## Finding the share of As replaced by P that gives Al4Ga2Sb3As3 (Pm) a chosen Debye temperature

Using PET-OMat-S in UPET 0.3.1, we will search for the share of As replaced by P at which the Debye temperature of Al4Ga2Sb3As3 (Pm) comes to 312 K, allowing a deviation of 2 K. You cannot pick any value you like here. Runs are possible at 0, 33.3, 66.7 and 100 %, and at no other settings.

As a first run, we take 100 %. This gives 332 K. At this point the search has one direction open: the first run used an end setting and its value was too high. So 33.3 % is next, and it gives 312 K. This result is close enough to the target of 312 K, and the search stops here after two runs.